### Finding the share of Si replaced by Bi that gives TiSi (Pnma) a target lattice parameter c

We looked for the share of Si replaced by Bi that brings the lattice parameter c of TiSi (Pnma) to 4.96 Å (tolerance 0.01 Å), calculating with MACE-MPA-0 in MACE. We can carry out calculations at 0, 6.25, 12.5 and 25 %, and at no other settings.

Starting at 25 %, we obtain 5.12 Å. Starting from an extreme setting gave a value above the target. That leaves only the settings on one side, and 6.25 % comes next, at 5.01 Å. Right direction, not far enough: the run at 0 % yields 4.96 Å. That is within the tolerance of the target, so the search stops here.